For K2Zn6O7 (P4_2/mnm), I searched for the biaxial strain in the (100) plane that gives a strain normal to the plane of -0.628 % within 0.200 %, using calculations with SevenNet-l3i5 in SevenNet. Runs were possible only at -1.5, -0.75, +0.75 and +1.5 %, so I had to choose from these values.

My first run, at +1.5 %, gave -1.259 %. Because a crystal that is stretched in a plane usually gets thinner across it, and my value was too low, I tried +0.75 % next and obtained -0.612 %. The result is within the tolerance, which ended the search after two runs.